Among 11 crystals of three elements, we look for one whose bulk modulus comes to 69 GPa within 9 GPa, calculating the bulk modulus with PBEsol in Quantum ESPRESSO for one candidate after another. The volume per atom of each candidate is already known from earlier calculations and is listed in the following table.

\begin{tabular}{lrr}
\hline
candidate & structure & volume per atom (Å³) \\
\hline
RbLiSe & P4/nmm & 25.74 \\
Ga2InSb3 & I-4m2 & 30.43 \\
B3P2N & Imm2 & 9.51 \\
Be2CdN2 & P-3m1 & 8.86 \\
CdPb2S3 & P-3m1 & 23.47 \\
B3AsN2 & I-4m2 & 8.09 \\
RbLaS2 & R-3m & 29.73 \\
Sc3SnC & Pm-3m & 17.97 \\
ZnNiCu2 & P4/mmm & 11.36 \\
Hf2VB6 & R-3m & 9.14 \\
ZrNF & half-Heusler & 11.38 \\
\hline
\end{tabular}

Earlier results for crystals of three elements show that those with a larger volume per atom mostly have a lower bulk modulus. This guides the choice among the candidates.

The search starts with RbLiSe, and the result is 24 GPa. Since the result falls short of the target, we turn to a smaller volume per atom and take Sc3SnC, with 17.97 Å³, which gives 109 GPa. Taking the last two results as lying on a straight line, one expects the target near a volume per atom of 21.63 Å³. We therefore calculate CdPb2S3, whose volume per atom of 23.47 Å³ is the closest left, and obtain 68 GPa. With this value inside the tolerance, the crystal in question has been found.